## Searching films that contain phosphorus for a target ionisation energy

Using PBE in Quantum ESPRESSO 7.5, we calculated the ionisation energy for one candidate at a time in order to find which of 10 films that contain phosphorus reaches 5.592 eV within 0.050 eV. The mean nearest-neighbour distance of each candidate, as obtained in earlier calculations, appears in the table below.

\begin{tabular}{lrrr}
\hline
candidate & crystal structure & film & mean nearest-neighbour distance (Å) \\
\hline
AlP(0001) & R-3m & 6.6 Å & 2.2529 \\
In3Sb2P(11-20) & P3m1 & 9.1 Å & 2.7112 \\
AlPO4(100) & I-4 & 7.6 Å & 1.5897 \\
In4SbAsP2(010) & Cm & 6.6 Å & 2.6196 \\
Ga5As3P2(11-20) & R3m & 6.0 Å & 2.4202 \\
SnP(11-20) & P-3m1 & 4.2 Å & 2.3774 \\
Ga5AsP4(100) & Imm2 & 5.9 Å & 2.3742 \\
Ba3ZnP2S(110) & P4/mmm & 6.6 Å & 2.7037 \\
InP(10-10) & wurtzite & 14.6 Å & 2.5498 \\
Ga2AsP(110) & Pmc2\_1 & 3.4 Å & 2.3526 \\
\hline
\end{tabular}

In previous work on films that contain phosphorus, crystals with a larger mean nearest-neighbour distance were found for the most part to have a lower ionisation energy. This observation informed the order in which candidates were examined.

1. The initial candidate was Ga5As3P2(11-20), whose ionisation energy came out at 5.169 eV.
2. To raise the value, a candidate with a smaller mean nearest-neighbour distance was selected. Ga2AsP(110), with 2.3526 Å, gave 5.435 eV.
3. A linear estimate based on the two latest results puts the target near a mean nearest-neighbour distance of 2.3127 Å. The nearest remaining candidate is AlP(0001), with 2.2529 Å, which yielded 5.585 eV.

This crystal thus satisfies the target of 5.592 eV and concludes the search.